This search finds the pressure that brings the change in volume per atom of H3C8N2O2 (P2_1) to -18.63 %, with a tolerance of 0.50 %. All runs were done with PET-OMAD-S+D3(BJ) in UPET 0.3.1. Only the settings 1.5, 3, 4.5 and 6 GPa can be used here, so any value in between has to be judged from these runs.

Run 1 is at 4.5 GPa and yields -16.31 %. The value is above the target. With only one point we cannot tell the direction, so we try 6 GPa, which gives -18.94 %. That result is close enough to the target, and the search ends.